### Na2ZrWS4 (P-6m2): adjusting the biaxial strain in the (11-20) plane to match a given volume per atom

Here is a search problem. For Na2ZrWS4 (P-6m2), at which biaxial strain in the (11-20) plane does the volume per atom come to 18.30 Å³ within 0.03 Å³? The runs use PET-OMAD-S in UPET. Only the settings 0, +0.5, +1 and +1.5 % are open to us, so we work with these.

Our first try is at +1 %, and it comes out at 18.36 Å³. The value so far is too high. Since stretching a crystal usually gives it more volume, the next setting should be 0 %. It gives 18.12 Å³. With the target between the values at 0 % and +1 %, we choose +0.5 % next. This gives 18.23 Å³. Here the search runs out of settings. Between the neighbours +0.5 % and +1 % the result passes through 18.30 Å³, but neither lands within the tolerance. We report +1 % as the closest, with 18.36 Å³, and note that a straight line between the two results meets the target at about +0.77 %.